## Screening crystals that contain aluminium for a target minimum direct gap

Calculations with WC in FLEUR were made one candidate at a time to find which of 12 crystals that contain aluminium had a minimum direct gap of 1.47 eV, with a tolerance of 0.06 eV. The atomic positions and cells had been relaxed with PBEsol before the present calculations were made. The mean atomic mass of each candidate was already known and is listed in the following table.

| candidate | mean atomic mass (u) |
|---|---|
| AlInS3 (P6_3/mmc) | 47.6 |
| AlIn3P4 (P-43m) | 61.9 |
| YScAlN3 (Imm2) | 33.8 |
| Al2GaP3 (I-4m2) | 36.1 |
| YScAl2N4 (R-3m) | 30.5 |
| AlInAsP (P3m1) | 61.9 |
| Al2SbP (P-4m2) | 51.7 |
| Al2SbAs (R3m) | 62.7 |
| AlGaCu2O4 (P2/m) | 36.0 |
| YAlN2 (R-3m) | 36.0 |
| ScAlAs2 (P3m1) | 55.4 |
| ScAlN2 (R-3m) | 25.0 |

Previous results had indicated that, among crystals that contain aluminium, a higher mean atomic mass usually meant a smaller minimum direct gap, and candidates were chosen with this in view.

The first candidate was Al2SbP, whose minimum direct gap came out at 0.55 eV. This was too low, so a crystal with a lower mean atomic mass was taken next: YScAl2N4, whose mean atomic mass was 30.5 u. It gave 1.51 eV. This crystal was therefore the one sought, and the search ended after two runs.